# Picking one of the crystals of the NiAs type by its lattice parameter c

We search 10 crystals of the NiAs type for a lattice parameter c of 6.6507 Å, allowing a deviation of 0.0800 Å. The calculations, one candidate at a time, use OFR2 in VASP 6.6.1.

The mean atomic mass of every candidate is known in advance and is given in the following table.

| candidate | mean atomic mass (u) |
|---|---|
| HfTe | 153.0 |
| NbS | 62.5 |
| AuSn | 157.8 |
| AlP | 29.0 |
| AlAs | 51.0 |
| TiTe | 87.7 |
| PbTe | 167.4 |
| ZrTe | 109.4 |
| TiGe | 60.2 |
| HfS | 105.3 |

Among crystals of the NiAs type, earlier results show that the lattice parameter c is mostly larger when the mean atomic mass is higher, which gives us a sensible order in which to test the candidates.

As a first candidate we take HfTe, which gives 7.8463 Å. The result lies above the target. Following the rule of thumb, we pick a crystal whose mean atomic mass is lower, namely TiTe (87.7 u), and obtain 7.1773 Å. From the last two results, a linear estimate gives a mean atomic mass of roughly 36.3 u. Among the candidates left, AlP is nearest with 29.0 u. The result is 5.7389 Å. A straight line through the last two results puts the target at a mean atomic mass of about 66.2 u. Of the candidates left, NbS is closest, at 62.5 u. It gives 6.6264 Å. With this result the search is over, because this crystal is the one being sought.